Target maximum zone-centre phonon frequency without LO shift: a search among crystals of space group Pmmm

Candidates: 8 crystals of space group Pmmm. Wanted: a maximum zone-centre phonon frequency without LO shift of 250.11 cm⁻¹, tolerance 2.00 cm⁻¹. The maximum zone-centre phonon frequency without LO shift is computed candidate by candidate with EAM in LAMMPS.

Earlier calculations give the volume per atom for every candidate. These values are listed here.

| candidate | volume per atom (Å³) |
|---|---|
| Fe5Ni4Pt | 11.541 |
| Fe2CoPt | 11.937 |
| Fe2Ni5Pd | 11.661 |
| Fe3Co3Ni2 | 11.267 |
| NiCu7Ag2Pt2 | 12.940 |
| Fe2CoNi | 11.369 |
| Fe2CoPd | 12.458 |
| Fe2CoAg | 13.219 |

Among crystals of space group Pmmm, a larger volume per atom mostly goes with a lower maximum zone-centre phonon frequency without LO shift. This is known from earlier results. The search uses it to pick candidates.

The search starts with Fe2CoPd, which gives 268.56 cm⁻¹. The result is above the target. NiCu7Ag2Pt2 has a larger volume per atom (12.940 Å³) and is tried next. It gives 248.92 cm⁻¹. The target was 250.11 cm⁻¹. This crystal meets it. No further candidates are needed.